Calculations with PBE in VASP were used to find the strain along [100] under uniaxial stress giving SrCaZn5Ni5 (Cmm2) a uniaxial stress of 1.95 GPa, within 0.20 GPa. Only the settings -3, -1.5, +1.5 and +3 % were available for the runs.

A first run at +1.5 % gave 1.40 GPa.

The result up to this point was too low, and more stretching needs more tensile stress. The search therefore went on with +3 %, which gave 2.64 GPa. Between the neighbouring settings +1.5 % and +3 % the result passed through 1.95 GPa, but no available setting came within the tolerance. The closest result, 1.40 GPa, came from +1.5 %. A linear estimate put the crossing at about +2.2 %.